# Control of the share of In replaced by Al to set the lattice parameter a of ScIn3O6 (R3)

At which share of In replaced by Al does ScIn3O6 (R3) attain a lattice parameter a of 4.933 Å (tolerance 0.030 Å)? This is addressed with PBEsol calculations performed in VASP. Calculations are available only at the following settings: 0, 33.3, 50, 83.3 and 100 %.

At 33.3 %, the initial calculation yields 5.280 Å. The result is above the target. A single run does not indicate the direction, so 0 % is tested next, giving 5.464 Å. A linear fit to the two most recent results places the target near 96 %. At 100 %, the nearest setting available, the result is 4.921 Å. This agrees with the target within the tolerance. The search ends after three runs.